### Mean nearest-neighbour distance of crystals of space group R-3m: selection of a candidate

The aim is to find which of 14 crystals of space group R-3m has a mean nearest-neighbour distance of 1.851 Å, within 0.040 Å. The mean nearest-neighbour distance is calculated for one candidate at a time with PBE in VASP. Known values of mean atomic mass for each candidate are given in the table.

```
candidate	mean atomic mass (u)
Al4NiRhRu2	59.0
TaNbP2	84.0
Ti5Al2C3	32.9
CuW	123.7
RbLuSe2	104.6
Li2ScTaIr4	126.1
CuBiCl4	69.1
InBi	161.9
Zn2Al3GaO8	29.2
PdPt4	177.3
ScAl2InN4	33.7
CaLi4MgSn2	41.2
Si5GeN8	23.2
Ag2Au5	171.5
```

Among crystals of space group R-3m, a higher mean atomic mass has mostly gone together with a larger mean nearest-neighbour distance in earlier results, and the choice was made accordingly.

The first calculation is for TaNbP2 and gives 2.530 Å. The value exceeds the target. Next is Si5GeN8, whose mean atomic mass is lower, at 23.2 u. The result is 1.828 Å. With this result the search is complete: this crystal is the one required.